Finding the biaxial strain in the (100) plane that gives CsHgSbSe3 (Cmc2_1) a chosen in-plane stress

Our target is an in-plane stress of 0.77 GPa for CsHgSbSe3 (Cmc2_1), with a tolerance of 0.08 GPa. The setting we vary is the biaxial strain in the (100) plane, and each run uses LDA in VASP. Only the settings -2, -1, +1 and +2 % can be used for runs.

The first run, at -2 %, gives -0.88 GPa. So far the result is too low, and more stretching needs more tensile stress. The search therefore moves to -1 %, on the side that corrects this, and obtains -0.42 GPa. Fitting a straight line to the last two runs places the target at about +1.6 %. We take +2 %, the nearest available setting, which yields 0.75 GPa. That is close enough to 0.77 GPa to fall within the tolerance, and the search stops after three runs.